Density of crystals of three elements: search for a target value

The aim was to find which of 12 crystals of three elements had a density of 11.4 g/cm³, within 0.3 g/cm³. The density was calculated for one candidate at a time with PBE+D3(BJ) in VASP.

The candidates, with their mean atomic mass as already known:

```
candidate  structure  mean atomic mass (u)
B2SbAs           R3m                 54.58
Sb4SeS         P-3m1                 99.68
Sn4SeS7           Cm                 64.85
InAuSn          I4mm                143.50
TaReS4         P-6m2                 82.57
Mn2CrO6         Cmce                 28.65
Sb3AsO6         P2_1                 53.62
MgCdCl4         C2/m                 46.42
LiMo3S6        P-3m1                 48.72
Ga2TeSe        P-3m1                 86.50
HgPbO2          Pmma                109.95
Hf5Se4S6          Cm                 93.38
```

The choice was guided by earlier results for crystals of three elements, in which a higher mean atomic mass mostly went with a higher density.

TaReS4 came first and gave a density of 7.7 g/cm³. Too low, so the search moved to a higher mean atomic mass, choosing HgPbO2 at 109.95 u. It gave 11.2 g/cm³. Its result matched 11.4 g/cm³ within the tolerance, which made it the crystal looked for.